For Cu2ZnSnS4 (I-4), the share of S replaced by Se was varied to bring the mean nearest-neighbour distance to 2.2886 Å, within 0.0040 Å. Each run was a PET-OMAD-S+D3(BJ) calculation in UPET. For this question, the available settings were 0, 25, 50, 75 and 100 %, and each run used one of these values.

The first setting tried was 50 %, and the result was 2.2990 Å. The value was above the target. Since one run could not show the direction, a second run was made at 25 %, which gave 2.2863 Å. As this was close enough to 2.2886 Å, the search was finished. From an interpolation between the runs, exactly 2.2886 Å would be reached at about 29.5 %.